### Share of Cl replaced by Br as a control on the formation energy of CsPbCl3 (cubic perovskite)

At which share of Cl replaced by Br does the formation energy of CsPbCl3 (cubic perovskite) come to -1.64 eV/atom, within 0.01 eV/atom? Calculations with r2SCAN in VASP are used to answer this. Runs are possible at 0, 33.3, 66.7 and 100 % only, so the answer has to be one of these settings.

The search begins at 33.3 %, with a result of -1.70 eV/atom. A second run at 66.7 % is needed, because the value is too low and one point alone does not show the direction. It gives -1.64 eV/atom. With this value inside the tolerance, the search stops after two runs.